Our target is a density of states near the Fermi level of 0.497 states/eV per atom, with a tolerance of 0.040 states/eV per atom, somewhere among 15 crystals that contain iridium. We calculate the candidates one by one with LDA in VASP 6.6.1. Before these calculations, the structures had been relaxed with r2SCAN.

To guide the choice, here is the mean atomic mass of every candidate, known before the search.

| candidate | structure | mean atomic mass (u) |
|---|---|---|
| CoIrSiGe | P2_1 | 87.97 |
| Al3Ir | R-3m | 68.29 |
| IrSi2 | fluorite | 82.80 |
| YIr5 | P6/mmm | 175.00 |
| LaIr5 | P6/mmm | 183.34 |
| Ba2IrO4 | I4/mmm | 75.84 |
| IrRu | R-3m | 146.64 |
| IrO2 | rutile | 74.74 |
| In2Ir | antifluorite | 140.62 |
| CeIr5 | P6/mmm | 183.54 |
| NbRhIr2 | P4/mmm | 145.06 |
| IrW | Pmma | 188.03 |
| V2IrRuO6 | R3 | 49.12 |
| Ir4W | I4/m | 190.54 |
| IrO2 | I4_1/amd | 74.74 |

To choose the next candidate, the workflow relies on earlier results for crystals that contain iridium: in these, a higher mean atomic mass mostly comes with a higher density of states near the Fermi level.

The first candidate is Ir4W, and its density of states near the Fermi level comes out as 0.838 states/eV per atom. That is too high, so the next candidate has a lower mean atomic mass: In2Ir, with 140.62 u. It gives 0.496 states/eV per atom. Since this matches 0.497 states/eV per atom within the tolerance, the search ends with this crystal.